# Searching crystals of space group P-3m1 for a wanted transverse speed of sound

Which crystal should we pick? The candidates are 12 crystals of space group P-3m1. The goal is a transverse speed of sound of 1.71 km/s, within 0.10 km/s. We compute the transverse speed of sound of each candidate separately, with MACE-MPA-0 in MACE.

Before we start, here is the volume per atom of each candidate, taken from earlier calculations.

\begin{tabular}{lr}
\hline
candidate & volume per atom (Å³) \\
\hline
PtRu5 & 14.296 \\
NbCrMo2N4 & 9.882 \\
MgCdS2 & 19.501 \\
YGaCu2O4 & 13.828 \\
LaSi2Ge2 & 21.841 \\
MgBe2As2 & 16.267 \\
Al3NiCu2 & 12.659 \\
MoTe2O9 & 14.041 \\
In3Au2 & 23.985 \\
Ni4Bi3Sb & 19.433 \\
Sr3SO2 & 20.709 \\
Ti2NbN3 & 9.964 \\
\hline
\end{tabular}

Here a rule from crystals of space group P-3m1 helps. As the volume per atom goes up, the transverse speed of sound mostly goes down in these crystals. We choose accordingly.

1. Our first calculation is for Ti2NbN3. It gives 4.74 km/s.
2. Since the value exceeds the target, the next candidate should have a larger volume per atom. This is LaSi2Ge2, at 21.841 Å³, which yields 1.70 km/s.

So this is the crystal that matches the target of 1.71 km/s. The search ends.